The task is to find, among 11 films with (001) faces, a crystal whose ionisation energy is 9.04 eV to within 0.10 eV. The ionisation energy is computed with PBE0@PBE in GPAW, one crystal after another. We did not relax the structures again, since they had already been relaxed with PBEsol.

Previous calculations have already given the band gap of all candidates, summarised below.

```
candidate     crystal structure                    film  band gap (eV)
ZrHfO4(001)                P2_1                  15.6 Å            5.2
LiAlO2(001)            P4_12_12                  11.0 Å            6.3
TaNO(001)                  C2/m                  19.2 Å            3.6
MgWO4(001)                 P2/c                   7.4 Å            5.3
Al2O3(001)                 C2/m                  21.9 Å            5.4
ZrGeO4(001)              I4_1/a                   5.3 Å            6.4
YNbO4(001)                 P2/c                   5.3 Å            6.8
ZrGeSO3(001)                  –  10 Å, S at the surface            3.0
SiGeO4(001)                P2_1                   7.0 Å            5.7
HfSO(001)                 P2_13                   8.4 Å            4.0
SiO2(001)              P4_32_12                   4.6 Å            4.4
```

For films with (001) faces, earlier results suggest a simple rule: a larger band gap usually means a higher ionisation energy. We let this rule steer the search.

The first calculation, for SiO2(001), gives 8.29 eV. As the value falls short of the target, the next candidate is chosen with a larger band gap. This is ZrHfO4(001) (5.2 eV), which yields 6.12 eV. Against the expected trend, ZrHfO4(001) takes us further from the target. The band gap alone does not decide the outcome, and we go on. With the value too low, the next choice is ZrGeO4(001), which has a larger band gap of 6.4 eV and gives 9.09 eV. That makes it the crystal we set out to find.